**The number of layers at which BN (Fmm2) reaches a chosen ionisation energy**

Problem: find the number of layers for which the ionisation energy of BN (Fmm2) is 5.881 eV, within 0.006 eV. Method: calculations with rev-vdW-DF2, carried out in Quantum ESPRESSO 7.5. Calculations can only be carried out at the following settings: 1, 2, 3 and 5 layers.

The first run, at 5 layers, gives 5.860 eV.

Next comes 2 layers, which gives 5.919 eV. It is chosen because the first run, made at the extreme setting, gave a value that was too low, so only settings on the opposite side are left to try.

The target is bracketed by the runs at 2 layers and 5 layers. We therefore calculate at 3 layers, between these settings, and get 5.883 eV.

Since this value lies within the tolerance, no further run is needed.